# Matching a wanted electron affinity within single layers

I looked for a crystal among 11 single layers whose electron affinity is 5.45 eV to within 0.20 eV, computing one at a time with revPBE+D3(BJ) in CP2K. All structures had been relaxed with PBE+D3(BJ) before these runs.

Previous calculations provide the band gap for each candidate, listed below.

```
candidate    band gap (eV)
SrH4O3                 5.1
BiSbSe3                0.9
GaSe                   2.1
BaSnF4                 4.4
GeSnSe4                0.3
In6Te2Se3S             1.6
BiSb3Te4Se2            0.8
Sb2S2O                 0.3
BiSb3Te6               0.8
GeAsSe                 1.9
HgSO4                  2.3
```

Earlier results for single layers show that a larger band gap mostly goes with a smaller electron affinity, which guides the choice here.

First candidate BaSnF4, result 1.18 eV.

Too low. A smaller band gap should help, so the next candidate is GeSnSe4, with a band gap of 0.3 eV. It gives 5.51 eV.

This crystal fits, so the search stops.